Using the unnamed code with r2SCAN, I looked for the pressure at which the shortest interatomic distance of MgS (rock salt) came to 2.548 Å, allowing a deviation of 0.010 Å. Only the settings 0, 0.9, 9 and 22.5 GPa were available for runs, so I could not check anything in between.

The starting point was 0 GPa, and the run there gave 2.602 Å. Since pressure usually brings the atoms closer together and the current value was too high, the next run went to 9 GPa. That run gave 2.522 Å. The target was bracketed by the runs at 0 GPa and 9 GPa. A run at 0.9 GPa, between those, gave 2.592 Å. No setting hit the target. The results for 0.9 GPa and 9 GPa, which are neighbours among the available settings, bracketed 2.548 Å, but neither was within the tolerance. The closest was 9 GPa at 2.522 Å, and a straight line between the two results reaches the target at about 5.99 GPa.